We want to find the biaxial strain in the (001) plane that brings the volume per atom of ZrN (rock salt) to 11.786 Å³, within 0.020 Å³. The volume per atom is calculated with WC, using SIESTA. The available settings are limited to -2.25, -1.5, -0.75 and 0 %, and no runs are possible between or beyond them.

The search begins at 0 %. The result is 11.916 Å³. With the result too high, the choice of the next setting follows from the fact that stretching a crystal usually gives it more volume. Running -1.5 % gives 11.632 Å³.

Drawing a straight line through the last two results gives about -0.69 % for the target. The closest setting that can be run is -0.75 %. It gives 11.777 Å³. That result is close enough to 11.786 Å³, and the search stops.